**Share of Sn replaced by Si required for a target mean nearest-neighbour distance in K2SnO3 (Pnma)**

To find at which share of Sn replaced by Si the mean nearest-neighbour distance of K2SnO3 (Pnma) comes to 2.149 Å, within 0.009 Å, we ran calculations with PBEsol in VASP 6.6.1. Calculations can be run only at the following settings: 0, 25, 50, 75 and 100 %.

The search begins at 50 %. The result is 2.087 Å. That is below the target, but one point does not tell which way to go. A run at 75 % gives 2.060 Å.

The last step went the wrong way, so the next run is at 0 %, on the other side. It gives 2.218 Å. A linear estimate from the last two runs puts the target at about 33 %. We run the nearest available setting, 25 %, and get 2.150 Å. This is within the tolerance, so the search ends here after four runs.